Crystals of space group Cm: selection by effective hole mass

Question: which of 11 crystals of space group Cm has an effective hole mass of 0.199 mₑ, within 0.008 mₑ? The effective hole mass is calculated with PBE+D3(BJ) in SIESTA, one candidate at a time. Earlier calculations give the following values of the band gap for the candidates.

```
candidate	band gap (eV)
Al8SbP7	0.78
Al3SbAsP	0.72
Ga8TeSe6S	0.65
Si2SeS3	2.29
Al2GaIn3N6	0.97
Al3Ga2InSe4S2	1.25
Al5Ga3SbP7	0.48
AlGaInSe2S	1.14
Al7SbAs2P4	0.73
Al3In3Se4S2	1.07
Ga4In4As3P5	0.53
```

Among crystals of space group Cm, a larger band gap mostly goes with a larger effective hole mass, according to earlier results. The choice of the next candidate follows this trend.

The first candidate is Al7SbAs2P4. Its effective hole mass comes out as 0.355 mₑ. The value is above the target. The next candidate, Ga4In4As3P5, has a smaller band gap (0.53 eV) and gives 0.106 mₑ. By a linear estimate, the target corresponds to a band gap of roughly 0.60 eV. Of those left, Ga8TeSe6S, at 0.65 eV, is the closest and yields 0.194 mₑ. This is within the tolerance of the target, so this crystal is the one sought.